Using SevenNet-l3i5 in SevenNet, we calculate the longitudinal speed of sound of 13 crystals of space group Pmmm one after another until one reaches 5.955 km/s within 0.100 km/s. We collect the mean nearest-neighbour distance of the candidates, taken from earlier calculations, in the following table.

| candidate | mean nearest-neighbour distance (Å) |
|---|---|
| TaCoNiIr | 2.6218 |
| Fe3CoNi8 | 2.4800 |
| Hf2SiSnO8 | 1.9760 |
| HfSiGeSnO8 | 1.9433 |
| Co2AgIr | 2.5556 |
| CoNiRu2 | 2.5705 |
| Al8Co3Ni5 | 2.4792 |
| Sr5CdO6 | 2.5390 |
| MnFe2Co5Pt4 | 2.5324 |
| TiNbV2O8 | 1.9763 |
| MnCoNiPd | 2.6027 |
| TiCoNiIr | 2.5993 |
| Zr3NbO8 | 2.2072 |

Earlier results for crystals of space group Pmmm show that those with a larger mean nearest-neighbour distance mostly have a lower longitudinal speed of sound, and this trend guides the choice among the candidates.

Starting with HfSiGeSnO8, we find a longitudinal speed of sound of 7.211 km/s. To bring the value down, we select Zr3NbO8, whose mean nearest-neighbour distance of 2.2072 Å is larger, and obtain 7.768 km/s. The result for Zr3NbO8 moves away from the target, against the rule of thumb, so mean nearest-neighbour distance alone does not determine the outcome. We continue the search. Since the result is too high, the next candidate has a larger mean nearest-neighbour distance. For TaCoNiIr (2.6218 Å), we obtain 4.713 km/s. The straight line through the last two results meets the target at a mean nearest-neighbour distance of about 2.4532 Å, so Al8Co3Ni5, with 2.4792 Å, comes next. It gives 6.278 km/s. The last two results place the target at a mean nearest-neighbour distance of about 2.5086 Å on a straight line. Nearest among the remaining crystals is MnFe2Co5Pt4 (2.5324 Å), which gave 4.958 km/s. A linear estimate from the last two points suggests a mean nearest-neighbour distance near 2.4922 Å. The closest remaining candidate is Fe3CoNi8, at 2.4800 Å, giving 5.946 km/s. This crystal therefore matches the target of 5.955 km/s, and the search stops after six runs.